### Finding the biaxial strain in the (001) plane that gives CdGeP2 (I-42d) a set minimum direct gap

Unnamed-code calculations with HSE06 guide the search. The target is a minimum direct gap of 1.719 eV for CdGeP2 (I-42d), within 0.009 eV. We vary the biaxial strain in the (001) plane. Our data set gives results at -1, -0.5, 0, +0.5 and +1 % only.

We begin with 0 %. This gives 1.670 eV. The result lies too low. A single run cannot show the trend. We test +0.5 % and get 1.626 eV. The linear estimate from the last two runs is about -0.56 %. The nearest setting we can use is -0.5 %. The result is 1.715 eV. This meets the target. At -0.5 % the value is 1.715 eV, close enough to 1.719 eV. The search takes three runs.